The target is a volume per atom of 25.77 Å³ for ScTe (NiAs type), with a tolerance of 0.04 Å³. The setting varied is the biaxial strain in the (0001) plane. Each run uses PBE in CP2K 2026.2. Runs were possible only at the settings 0, +1, +2 and +3 %.

The starting point is +3 %. It gives 26.34 Å³. The value obtained so far is too high. Since stretching a crystal usually gives it more volume, the search moves to +1 %. This run gives 25.89 Å³. A straight line through the last two runs reaches the target at about +0.5 %. The nearest available setting is 0 %. It gives 25.67 Å³. The settings 0 % and +1 % are neighbours, and their results bracket the target of 25.77 Å³. Both results miss the tolerance. The closest result, 25.67 Å³, comes from 0 %. Interpolating linearly between the two gives an estimate of about +0.5 %.